The target is a band gap of 2.177 eV, within 0.200 eV. The candidates are 12 films that contain oxygen. They are calculated one after the other with PBEsol in VASP.

For each candidate, the mean nearest-neighbour distance is known from earlier calculations. The table shows these values.

```json
[
  {"candidate": "Ce2BiO2(101)", "crystal structure": "I4/mmm", "film": "3.8 Å", "mean nearest-neighbour distance (Å)": 2.383},
  {"candidate": "BeO(001)", "crystal structure": "P4_2/mnm", "film": "13.4 Å", "mean nearest-neighbour distance (Å)": 1.594},
  {"candidate": "CdO(001)", "crystal structure": "rock salt", "film": "21.2 Å", "mean nearest-neighbour distance (Å)": 2.350},
  {"candidate": "Sc2CO(10-10)", "crystal structure": "R-3m", "film": "5.6 Å", "mean nearest-neighbour distance (Å)": 2.081},
  {"candidate": "AlGaO3(10-11)", "crystal structure": "R-3", "film": "4.0 Å", "mean nearest-neighbour distance (Å)": 1.833},
  {"candidate": "CaTiO3(100)", "crystal structure": "Pnma", "film": "8.2 Å", "mean nearest-neighbour distance (Å)": 1.956},
  {"candidate": "In2O3(100)", "crystal structure": "C2/m", "film": "11.6 Å", "mean nearest-neighbour distance (Å)": 2.089},
  {"candidate": "TiO2(100)", "crystal structure": "–", "film": "12 Å, O at the surface", "mean nearest-neighbour distance (Å)": 1.845},
  {"candidate": "Cr5S4O6(001)", "crystal structure": "–", "film": "7 Å, S at the surface", "mean nearest-neighbour distance (Å)": 1.876},
  {"candidate": "MgSnO2(010)", "crystal structure": "P2_1/m", "film": "3.6 Å", "mean nearest-neighbour distance (Å)": 2.003},
  {"candidate": "Li2SiO3(110)", "crystal structure": "Cmc2_1", "film": "14.0 Å", "mean nearest-neighbour distance (Å)": 1.710},
  {"candidate": "MgWO4(001)", "crystal structure": "P2/c", "film": "9.9 Å", "mean nearest-neighbour distance (Å)": 1.853}
]
```

We rely on a trend seen in films that contain oxygen. There, the band gap is mostly smaller when the mean nearest-neighbour distance is larger. The trend applies only to films that contain oxygen. For the first candidate, Li2SiO3(110), the band gap is 4.393 eV. Since the result is too high, the next choice is CaTiO3(100), with a larger mean nearest-neighbour distance of 1.956 Å. The calculation gives 2.276 eV. This is within the tolerance. The search is complete.